**Which of the crystals of space group R-3m that contain indium has the wanted bulk modulus**

Which of 10 crystals of space group R-3m that contain indium has a bulk modulus of 54.96 GPa, within 5.00 GPa? To find out, I calculated the bulk modulus with PBEsol in the unnamed plane-wave code for one candidate after another. From earlier calculations I already have the mean nearest-neighbour distance of every candidate. They are listed here:

| candidate | mean nearest-neighbour distance (Å) |
|---|---|
| AlIn | 3.053 |
| InAuSn | 2.832 |
| Y4InN5 | 2.401 |
| YSc2In2N5 | 2.297 |
| InCuSe2 | 2.650 |
| InAuTe2 | 2.916 |
| YScIn2N4 | 2.317 |
| In2AsP | 2.756 |
| NaInS2 | 2.694 |
| InAgSeS | 2.714 |

In my earlier results for crystals of space group R-3m that contain indium, those with a larger mean nearest-neighbour distance mostly have a lower bulk modulus. I used this to guide the choice, but only within crystals of space group R-3m that contain indium.

1. I calculated InCuSe2 first. The result was 82.02 GPa.
2. The result was above the target, so the next run was In2AsP, with its larger mean nearest-neighbour distance of 2.756 Å. It gave 77.66 GPa.
3. That is too high, so I moved to a crystal with a larger mean nearest-neighbour distance: InAuSn, at 2.832 Å. It gave 75.11 GPa.
4. Too high. I picked InAuTe2 next, with a larger mean nearest-neighbour distance of 2.916 Å, and obtained 67.64 GPa.
5. To bring the value down, I turned to a crystal with a larger mean nearest-neighbour distance. That was AlIn, at 3.053 Å, which gave 55.00 GPa.

With this result within the tolerance, the search is over after five runs, and this is the crystal I was after.